At which pressure does the minimum direct gap of GeN2 (Pa-3) reach 4.497 eV, within 0.040 eV? I ran mBJ calculations in VASP to find out. Structures: relaxed earlier with r2SCAN, then used as they were. Calculations were possible at 0, 5, 10, 15 and 20 GPa, and at no other settings.

At 10 GPa the result is 4.621 eV. That's too high, and one run doesn't show which way to go, so the next is at 15 GPa. It gives 4.827 eV. A straight line through the last two runs reaches the target at about 7.0 GPa. The nearest available setting is 5 GPa, which gives 4.401 eV. The target of 4.497 eV lies between the results for 5 GPa and 10 GPa, which are neighbouring settings, but neither result is within the tolerance. The closest is 5 GPa, with 4.401 eV. A straight line between the two results reaches the target at about 7.2 GPa.